Finding a crystal with a given mean nearest-neighbour distance among crystals of three elements

To find which of 11 crystals of three elements reaches a mean nearest-neighbour distance of 1.76 Å within 0.02 Å, candidates are calculated in turn with PBE in VASP 6.6.1.

The following table lists the candidates together with their known mean atomic mass.

\begin{tabular}{lrr}
\hline
candidate & structure & mean atomic mass (u) \\
\hline
IrRuSi4 & R-3m & 67.6 \\
Zr3HfN4 & C2/m & 63.5 \\
ZrHfN & Pmn2\_1 & 94.6 \\
CdAuSn2 & P-6m2 & 136.7 \\
Mg2SiO4 & Pnma & 20.1 \\
Al6GaAs7 & R3m & 54.0 \\
VMoN2 & P-3m1 & 43.7 \\
ZnHg2Se3 & C2 & 117.2 \\
NiCu2Sn & Heusler & 76.1 \\
MgZn2S3 & P3m1 & 41.9 \\
LuRh2As2 & P4/nmm & 106.1 \\
\hline
\end{tabular}

Previous work on crystals of three elements indicates that a higher mean atomic mass usually accompanies a larger mean nearest-neighbour distance. This relation helps decide which candidate to try next.

1. We begin with Zr3HfN4, for which the calculation gives 2.27 Å.
2. The value is above the target. The next candidate therefore has a lower mean atomic mass: MgZn2S3, at 41.9 u, gives 2.38 Å.
3. The result for MgZn2S3 moved away from the target, contrary to the rule of thumb, so the mean atomic mass is evidently not all that counts. The search continues. As the result exceeds the target, we turn to a crystal with a lower mean atomic mass, namely Mg2SiO4 (20.1 u), which yields 1.77 Å.

That value is close enough to the target of 1.76 Å, so this crystal is the one sought.